# Search over strain along [100] under uniaxial stress for the target volume per atom of FeNiS4 (P2/m)

This search looks for the strain along [100] under uniaxial stress at which the volume per atom of FeNiS4 (P2/m) comes to 14.077 Å³, within 0.006 Å³, using MACE-MPA-0 in MACE. Only the settings -1, -0.5, 0, +0.5 and +1 % are available for runs.

A first run at 0 % returns 14.019 Å³. The current result is too low, and stretching a crystal usually gives it more volume. The next run therefore uses +1 % and yields 14.077 Å³. This lies within the tolerance of the target, so the search ends here.